**Search among crystals of space group I-42m by elastic constant C12**

An elastic constant C12 of 61.51 GPa, within 1.00 GPa, is the target for a search among 10 crystals of space group I-42m. Each candidate is calculated in turn with r2SCAN in VASP 6.6.1.

The formation energy of each candidate is known from earlier calculations and is listed below.

| candidate | formation energy (eV/atom) |
|---|---|
| AlCd2AgTe4 | -0.5008 |
| ScGaAg2S4 | -0.9434 |
| GaAgHg2S4 | -0.4138 |
| BeAg2GeS4 | -0.4896 |
| Cu2HgSiTe4 | -0.1537 |
| Ga4AsP3 | -0.5020 |
| Au2HgSiTe4 | -0.0740 |
| BeAg2SnS4 | -0.5174 |
| Ga2CdSnAs4 | -0.3064 |
| Cu2HgSiS4 | -0.5012 |

The choice is guided by earlier results for crystals of space group I-42m, in which a higher formation energy mostly came with a lower elastic constant C12. The search starts with Cu2HgSiS4, which gives 70.47 GPa. As the last value lies above the target, GaAgHg2S4, with a higher formation energy of -0.4138 eV/atom, follows. It yields 56.82 GPa. A straight line through the last two results puts the target at a formation energy of about -0.4438 eV/atom. Of the remaining candidates, BeAg2GeS4 comes nearest (-0.4896 eV/atom) and gives 61.48 GPa. This is the crystal that was looked for. The search is concluded after three runs.